Here we search for the pressure that gives SiS2 (Ibam) a volume per atom of 23.6 Å³, to within 0.4 Å³. The calculations are done with r2SCAN, using the unnamed plane-wave code. It helps to know from the start that runs are possible only at 0, 0.3, 0.7, 1.5, 5, 7.5, 9 and 10 GPa and at no setting in between.

We begin at 0 GPa. This first run gives 26.5 Å³. The value so far is too high. We know that pressure lowers the volume per atom, so the next setting should lie on the side this points to. We try 1.5 GPa, which gives 23.3 Å³.

This is close enough to the target of 23.6 Å³, so the search ends after two runs. Interpolating between our results, we find that the value would be exactly 23.6 Å³ at about 1.359 GPa.